# Finding the pressure at which Cs2TiCl6 (Fm-3m) attains a chosen density

At what pressure does Cs2TiCl6 (Fm-3m) reach a density of 3.56 g/cm³, within 0.04 g/cm³? I addressed this with a series of r2SCAN calculations in VASP 6.6.1. Calculations can be carried out only at the following settings: 0, 2, 4 and 6 GPa.

I began at 4 GPa and obtained 3.80 g/cm³. It is known that pressure raises the density. As my value so far was too high, I moved to 0 GPa, where the calculation gave 3.19 g/cm³. A linear estimate from the last two runs places the target near 2.4 GPa. I therefore ran at 2 GPa, the closest setting available, and obtained 3.55 g/cm³. This is close enough to 3.56 g/cm³ to fall within the tolerance, so no further runs were needed.